### Selection from films with (100) faces by minimum direct gap

Which of 9 films with (100) faces has a minimum direct gap of 1.255 eV, within 0.090 eV, is examined here with LDA in Quantum ESPRESSO 7.5, the minimum direct gap being calculated for one candidate at a time. For each candidate, the mean nearest-neighbour distance obtained in earlier calculations is given in the table below.

<table>
<tr><th>candidate</th><th>crystal structure</th><th>film</th><th>mean nearest-neighbour distance (Å)</th></tr>
<tr><td>HfO2(100)</td><td>–</td><td>9 Å, Hf at the surface</td><td>2.0399</td></tr>
<tr><td>ZnO(100)</td><td>P4_2/mnm</td><td>5.6 Å</td><td>1.8430</td></tr>
<tr><td>Ga2O3(100)</td><td>C2/m</td><td>11.8 Å</td><td>1.8510</td></tr>
<tr><td>ZrTiO4(100)</td><td>I-4m2</td><td>7.7 Å</td><td>1.8943</td></tr>
<tr><td>Pb5SeS4(100)</td><td>I4/mmm</td><td>8.3 Å</td><td>2.7261</td></tr>
<tr><td>Zn3Hg3Cl2F10(100)</td><td>–</td><td>10 Å, Cl at the surface</td><td>2.0961</td></tr>
<tr><td>ZnHgF4(100)</td><td>Cmmm</td><td>14.0 Å</td><td>2.0431</td></tr>
<tr><td>Al2O3(100)</td><td>C2/m</td><td>11.4 Å</td><td>1.7782</td></tr>
<tr><td>GaAlP2(100)</td><td>P-4m2</td><td>13.4 Å</td><td>2.3258</td></tr>
</table>

Earlier results indicate that, within films with (100) faces, the minimum direct gap mostly falls as the mean nearest-neighbour distance rises: those with a larger mean nearest-neighbour distance have a smaller minimum direct gap. The search was directed on this basis.

A value of 1.439 eV is found for the first candidate, ZnO(100). The value is too high, and ZrTiO4(100), having a larger mean nearest-neighbour distance of 1.8943 Å, is therefore examined. It gives 3.279 eV. The result for ZrTiO4(100) moved away from the target, contrary to the rule of thumb, so the mean nearest-neighbour distance alone does not decide the outcome. The search is nevertheless continued. To lower the result, a crystal with a larger mean nearest-neighbour distance is selected: GaAlP2(100) (2.3258 Å). Its calculation yields 1.303 eV. This crystal is therefore the one that was sought, and the search was concluded after three runs.